### Minimum direct gap screening of films that contain gallium against a target value

Which of 10 films that contain gallium has a minimum direct gap of 1.061 eV, within 0.080 eV? To answer this, candidates are calculated one after another using r2SCAN in VASP 6.6.1. The mean nearest-neighbour distance of each candidate is known from earlier calculations and is listed below.

```
candidate             crystal structure    film  mean nearest-neighbour distance (Å)
Al2GaInSb2P2(010)                    Cm  10.4 Å                                 2.46
Al2Ga3SbAs3N3(10-10)               P31m   5.1 Å                                 2.08
Al2GaBi3(010)                      Imm2  13.5 Å                                 2.75
AlGa2Sb2As(100)                    Imm2   8.6 Å                                 2.55
Al2GaSbAs2(100)                   I-4m2   4.2 Å                                 2.43
Al2GaAs2P(010)                     Imm2   5.9 Å                                 2.39
Ga2O3(100)                         C2/m  11.9 Å                                 1.87
Ga2InP3(110)                     Cmc2_1   7.7 Å                                 2.36
AlGa2N3(100)                     Cmc2_1  14.2 Å                                 1.89
GaIn4As5(11-20)                     R3m   6.4 Å                                 2.58
```

Earlier results for films that contain gallium show that those with a larger mean nearest-neighbour distance mostly have a smaller minimum direct gap, and this guides the choice of candidates.

First to be calculated is AlGa2Sb2As(100), with a minimum direct gap of 0.742 eV. Since the result is below the target, Al2GaSbAs2(100) is chosen next for its smaller mean nearest-neighbour distance of 2.43 Å. Its result is 1.498 eV. A straight line through the two most recent results gives an estimated mean nearest-neighbour distance of 2.50 Å for the target. Al2GaInSb2P2(010), whose mean nearest-neighbour distance of 2.46 Å is the nearest available, gives 1.103 eV. This crystal is therefore the one being looked for.